Goal: a lattice parameter a of 9.823 Å for Ti7C2N5 (C2/m), within 0.007 Å, by choosing the pressure. Method: GFN1-xTB, run in tblite 0.8.0. Only the settings 0, 4, 8 and 12 GPa are open to us.

First run: at 0 GPa, the result is 9.877 Å. At this point the value is too high. A known fact helps here: pressure usually shortens the lattice parameters. It points the search toward 8 GPa. The value for 8 GPa is 9.778 Å. Fitting a straight line to the last two runs gives about 4.4 GPa. So the next run is at 4 GPa. It gives 9.826 Å. The target was 9.823 Å. This result lies within the tolerance, so we stop after three runs.